## Setting the Drude plasma energy of W (bcc) by means of the biaxial strain in the (001) plane

I searched for the biaxial strain in the (001) plane at which the calculated Drude plasma energy of W (bcc) equals 7.603 eV within 0.030 eV. All runs used PBEsol in the unnamed code. I could run the calculations only at the following settings: -3, -1.5, 0, +1.5 and +3 %.

A first run at 0 % resulted in 7.728 eV. The value was too high. Since one run alone does not indicate the direction, a second run followed at +3 %, giving 7.529 eV. According to a linear estimate, the target lies at about +1.9 %. The run at +1.5 %, as close to this as the settings allow, gave 7.600 eV. The result meets the target of 7.603 eV within the tolerance, which ended the search after three runs.